PBEsol calculations in VASP 6.6.1, one candidate at a time, are used to find which of 11 crystals of four elements has an effective hole mass of 1.6 mₑ to within 0.1 mₑ. The table lists the minimum direct gap of each candidate, taken from earlier calculations.

| candidate | structure | minimum direct gap (eV) |
|---|---|---|
| LaTi2TaO8 | I-4m2 | 2.7 |
| Zn2SiGeAs4 | I-4 | 0.6 |
| Ca8Sb4H2O | I4/mmm | 0.8 |
| Sc2AlInN4 | P3m1 | 1.7 |
| AlCdSbS4 | I-4 | 1.5 |
| LiGeBS4 | I-4 | 2.9 |
| YAl6GaN8 | Pm | 3.3 |
| BaSc2TiO6 | Imm2 | 3.0 |
| B4Sb2AsP | Cm | 0.9 |
| YInPb2Se5 | Cmc2_1 | 1.3 |
| Mg3Zn4Se4S3 | Imm2 | 1.8 |

For crystals of four elements, earlier results link minimum direct gap and effective hole mass: where the minimum direct gap is larger, the effective hole mass is mostly larger as well. This sets the order of the search.

Starting with Sc2AlInN4: 0.6 mₑ. Too low. LiGeBS4, whose minimum direct gap is 2.9 eV, is larger in minimum direct gap and gives 0.7 mₑ. Too low, so a crystal with a larger minimum direct gap is next: YAl6GaN8 (minimum direct gap 3.3 eV). It gives 3.1 mₑ. From the last two results on a straight line, the target lies at about 3.0 eV in minimum direct gap. The run on BaSc2TiO6 (3.0 eV) gives 1.6 mₑ. This crystal is the one that was looked for, and the search ends.